Our goal is a crystal with a longitudinal speed of sound of 6.0 km/s, within 0.1 km/s, chosen from 14 crystals of space group P3m1. The calculations use r2SCAN in VASP 6.6.1, and we run them for one candidate at a time. The table below lists the mean atomic mass of each candidate, which is already known:

| candidate | mean atomic mass (u) |
|---|---|
| Al2InBiAs2 | 87.93 |
| Si2Pb | 87.79 |
| InBPN | 42.65 |
| Ga5InAs6 | 76.08 |
| MgZrN2 | 35.89 |
| B3P2N | 18.06 |
| Hg4TeSe2S | 140.00 |
| Al2InSbAs2 | 73.40 |
| AlGa2P3 | 43.23 |
| AlInSbAs | 84.62 |
| Al2GaSb3 | 81.49 |
| Ga5BAs6 | 67.41 |
| InAlN2 | 42.45 |
| GaIn2AsP2 | 72.71 |

Among crystals of space group P3m1, a higher mean atomic mass mostly goes together with a lower longitudinal speed of sound, as earlier results show. This gives us a useful hint for choosing the next candidate.

1. We begin the search with B3P2N. The result is 11.5 km/s.
2. The result is above the target. Moving to a higher mean atomic mass leads to Al2InBiAs2, whose mean atomic mass is 87.93 u. The calculation gives 4.1 km/s.
3. If we draw a straight line through the last two results, it reaches the target at a mean atomic mass of roughly 69.99 u. The closest remaining candidate is Ga5BAs6 (67.41 u), which gives 5.3 km/s.
4. A linear estimate from the last two results suggests a mean atomic mass of about 55.44 u. Among the crystals still left, AlGa2P3 is nearest, at 43.23 u. Its result is 6.8 km/s.

The search has now run its course without finding the crystal it was looking for. Based on the results and the rule we followed, the mean atomic mass of that crystal should lie between 43.23 u and 67.41 u. The remaining candidates all lie outside this range. For reference, the closest result was that of Ga5BAs6, at 5.3 km/s.